### Which share of Se replaced by Te gives GeSe (single layer) the wanted ionisation energy

For GeSe (single layer), we look for the share of Se replaced by Te at which the ionisation energy equals 4.49 eV to within 0.02 eV. Each run uses vdW-DF-cx in Quantum ESPRESSO 7.5. All crystals entered the calculations in structures previously relaxed with PBE. Runs are possible only at 0, 25, 50, 75 and 100 %, so the answer is limited to these settings.

At 100 %, the first result is 4.38 eV. Run one was made at the edge of the available settings. Its value was too low, which leaves settings on one side only. Setting 75 % comes next and gives 4.44 eV. A straight line through the last two runs reaches the target at about 54 %. The nearest available setting is 50 %, which gives 4.50 eV. This is within the tolerance, so the search stops here.

The runs from this report are summarised below in the order they were made.

| share replaced (%) | ionisation energy (eV) |
|---|---|
| 100 | 4.38 |
| 75 | 4.44 |
| 50 | 4.50 |